For MgCdS2 (P3m1), we look for the pressure that gives a band gap of 2.282 eV, to within 0.010 eV. Each run is a PBE calculation in Quantum ESPRESSO 7.5. Before these calculations, the structures were relaxed with a different method, LDA. We can carry out runs at 0, 2, 4 and 8 GPa and at no other settings.

We begin at 0 GPa and obtain 2.115 eV. Starting at an end of the range gave a value that was too low. That leaves a single direction to search in, and the next choice is 2 GPa. It yields 2.199 eV. A straight line through the last two runs reaches the target at about 4.0 GPa. The nearest setting available is 4 GPa, which gives 2.275 eV. This meets the tolerance, and no further runs are needed.